## Finding a target longitudinal speed of sound among crystals that contain tantalum

Sought here is a crystal among 9 crystals that contain tantalum with a longitudinal speed of sound of 5.862 km/s, within 0.100 km/s. Values come from PET-OMAD-S in UPET, one candidate at a time.

Already known for every candidate is its mean atomic mass, given here.

| candidate | structure | mean atomic mass (u) |
|---|---|---|
| TaGe | rock salt | 126.79 |
| TaVWC3 | P3m1 | 75.29 |
| TaNb | CsCl type | 136.93 |
| TaSi5Ge6 | Pmm2 | 63.10 |
| TaCo3 | Cu3Au type | 89.44 |
| TaNb3C4 | Pm-3m | 63.46 |
| Ta2NbRu3 | P4/mmm | 126.34 |
| Ta3Nb | Cmmm | 158.94 |
| TaNbRu6 | P4/mmm | 110.03 |

Guiding the choice is a trend from earlier results for crystals that contain tantalum: those with a higher mean atomic mass mostly have a lower longitudinal speed of sound.

Starting with TaVWC3 gives 6.466 km/s. Since the result exceeds the target, TaCo3 follows, with a higher mean atomic mass of 89.44 u, and yields 5.886 km/s. This crystal is the one sought, matching 5.862 km/s. The search ends after two runs.